### Which of the crystals that contain sulfur comes closest to the target mean nearest-neighbour distance

We set out to find which of 10 crystals that contain sulfur has a mean nearest-neighbour distance of 2.5406 Å, within 0.0100 Å, calculating the mean nearest-neighbour distance with MACE-MPA-0+D3(BJ) in MACE 0.3.16 for one candidate at a time.

Below, each candidate appears with its mean atomic mass, which was available from the outset.

```
candidate      structure  mean atomic mass (u)
Sn4Se3S5            P3m1                 72.67
ZrPbS2F2            P4mm                 66.76
MoSeS                 Cm                 68.99
Bi2Sb6Te6SeS5         Pm                107.67
Yb2SO             P4/mmm                 98.54
Sb2TeSeS          P2_1/m                 96.43
W2Mo2SeS7           P3m1                 71.91
W4Se5S3             P3m1                102.20
Al2CS               P3m1                 24.51
ZrHf2S6            P-3m1                 71.17
```

Within crystals that contain sulfur, earlier results show the mean atomic mass and the mean nearest-neighbour distance rising together for the most part, with a higher mean atomic mass mostly meaning a larger mean nearest-neighbour distance, and this informed the order of the search.

1. A first calculation, for MoSeS, yielded a mean nearest-neighbour distance of 2.4482 Å.
2. With the value below the target, we moved to Sn4Se3S5, whose mean atomic mass of 72.67 u is higher, and found 2.6110 Å.
3. This is too high, so we turned next to a crystal with a lower mean atomic mass, namely ZrHf2S6, whose mean atomic mass is 71.17 u. It gave 2.5445 Å.

The search therefore stopped with this crystal as the one being looked for.